Among 14 crystals of space group Pm-3m that contain oxygen, is there one whose lattice parameter a comes to 4.366 Å, within 0.040 Å? The lattice parameter a of each candidate is worked out in turn, using SevenNet-l3i5 in SevenNet 0.13.0.

What we do know beforehand is the mean atomic mass of every candidate, as follows.

```
candidate	mean atomic mass (u)
Mg4SO3	22.2
Sc3ZnO	43.2
Ca3SnO	51.0
Sr3SnO	79.5
MgZn3O4	35.6
Sr3MgO	60.6
Mg3SnO	41.5
MgCd3O4	53.2
FeNi3O4	37.0
Ca3MgO	32.1
La3InO	109.5
CeZr3O8	45.1
ZnCu3O4	40.0
Zn3CuO4	40.5
```

Previous results for crystals of space group Pm-3m that contain oxygen suggest a useful rule: where the mean atomic mass is higher, the lattice parameter a is mostly larger too. The search makes use of this.

The first candidate is MgCd3O4, with a lattice parameter a of 4.692 Å.

That is too high, so the next candidate should have a lower mean atomic mass: MgZn3O4, with 35.6 u. It gives 4.321 Å.

A straight line through the last two points suggests a mean atomic mass near 37.7 u. Of those left, FeNi3O4 (37.0 u) comes closest, and yields 4.264 Å.

Here the rule of thumb fails: the value for FeNi3O4 moves away from the target, so the mean atomic mass cannot be all that matters. The search carries on. To bring the value up, the next choice has a higher mean atomic mass: Sc3ZnO, at 43.2 u, giving 4.383 Å.

With that result, the search has found its crystal, after four runs.